# The minimum direct gap of MgO (rock salt) as a function of biaxial strain in the (001) plane

We ask at which biaxial strain in the (001) plane the minimum direct gap of MgO (rock salt) reaches 6.33 eV, within 0.02 eV. HSE06 calculations in Quantum ESPRESSO 7.5 answer this. We used structures relaxed with PBE. Calculations are available only at -1.6, -0.8, 0, +0.8 and +1.6 %.

Run one uses 0 % and gives 6.23 eV. Too low so far. With one run, the way is unclear. We test +1.6 %, which gives 5.98 eV. A straight line through the last two points meets the target near -0.64 %. We take -0.8 %, the nearest setting, which gives 6.32 eV. The target is reached within the tolerance. In total, three runs were made.